WMoS4 (P-6m2): minimum direct gap as controlled by biaxial strain in the (0001) plane

Using optB88-vdW in SIESTA 5.4.2, the biaxial strain in the (0001) plane was adjusted from run to run to bring the minimum direct gap of WMoS4 (P-6m2) to 1.618 eV, within 0.010 eV. Structures were taken as relaxed with rev-vdW-DF2 prior to the calculations reported here. The available settings are limited to -0.8, 0, +0.8 and +1.6 %.

A first calculation at 0 % returns 1.529 eV. The value is below the target. With only one point the direction is unclear, so -0.8 % is tried next, giving 1.622 eV. The result falls within the tolerance, which completes the search. For exactly 1.618 eV, interpolation between runs gives a setting of about -0.766 %.